Which of 9 crystals of space group I-42m that contain antimony has a lattice parameter a of 6.24 Å, within 0.03 Å? We calculate the lattice parameter a for one candidate at a time, using PET-OMat-S in UPET 0.3.1. Each candidate comes with a known mean atomic mass, as listed here.

```json
[
  {"candidate": "Cu3SbSe4", "mean atomic mass (u)": 78.54},
  {"candidate": "NaHf2SbO6", "mean atomic mass (u)": 59.77},
  {"candidate": "In4SbAsP2", "mean atomic mass (u)": 89.74},
  {"candidate": "Al3GaSb4", "mean atomic mass (u)": 79.71},
  {"candidate": "Cu3SbS4", "mean atomic mass (u)": 55.08},
  {"candidate": "Rb3SbSe4", "mean atomic mass (u)": 86.76},
  {"candidate": "In2SbAs", "mean atomic mass (u)": 106.58},
  {"candidate": "Ga3InSb4", "mean atomic mass (u)": 101.38},
  {"candidate": "Cu3SbTe4", "mean atomic mass (u)": 102.85}
]
```

In earlier results for crystals of space group I-42m that contain antimony, crystals with a higher mean atomic mass mostly show a larger lattice parameter a. The choice of candidate follows this trend.

Our first calculation is for Rb3SbSe4. The lattice parameter a is 7.51 Å. That is too high, so next we pick a crystal with a lower mean atomic mass: Cu3SbS4, at 55.08 u. It gives 5.42 Å. The result falls short of the target. So we look for a higher mean atomic mass and take Al3GaSb4, with 79.71 u. Its result is 6.23 Å. The result lies within the tolerance, so we have found the crystal we wanted after three runs.